This section searches 14 crystals that contain tellurium for a minimum direct gap of 3.1 eV, with a tolerance of 0.1 eV. Each candidate is calculated in turn with HSE06 using VASP. The geometries had been optimized with PBEsol prior to the calculations reported here. For all candidates, the mean atomic mass is already available, as listed below.

| candidate | mean atomic mass (u) |
|---|---|
| Zn5TeSeS3 (Imm2) | 63 |
| MgCdTe2 (I-42d) | 98 |
| RuTeSe (Pmn2_1) | 103 |
| GeSnTe2 (R-3m) | 112 |
| Y2Ge2Te5 (P-3m1) | 107 |
| MgCd3TeSe3 (P3m1) | 91 |
| MgHg2Te3 (I-4m2) | 135 |
| Be3CdTe3Se (Pmm2) | 75 |
| Pb8Te7S (Pmmm) | 161 |
| In2Cu2Te3S (C2) | 96 |
| Zn3BeTe4 (P3m1) | 89 |
| Mg3Te2S (P-3m1) | 60 |
| Zn5TeS4 (R3m) | 58 |
| Mg3Te2Se (Imm2) | 68 |

Among crystals that contain tellurium, a higher mean atomic mass mostly goes with a smaller value of minimum direct gap, according to earlier results. The search makes use of this.

For Zn3BeTe4, the first candidate, the calculation gives 2.5 eV.

Too low a value calls for a lower mean atomic mass, so Mg3Te2Se (68 u) follows. It gives 3.1 eV.

The crystal therefore meets the requirement, and no further candidate is examined.